For ScInN2 (R-3m), the biaxial strain in the (0001) plane is varied until the calculated density equals 6.476 g/cm³ within 0.010 g/cm³. All runs use PET-OMat-S+D3(BJ) in UPET. Only the following settings can be evaluated: -0.75, 0, +0.75 and +1.5 %.

The first run, at 0 %, gives 6.520 g/cm³. At this stage the result is too high. It is known that stretching a crystal usually lowers its density. The search therefore moves to +0.75 %, where the value is 6.451 g/cm³. No setting is found. The target of 6.476 g/cm³ falls between the results of 0 % and +0.75 %, which are adjacent settings, and neither is within the tolerance. The result for +0.75 %, 6.451 g/cm³, is the closer of the two. Linear interpolation gives about +0.48 % as the setting that would meet the target.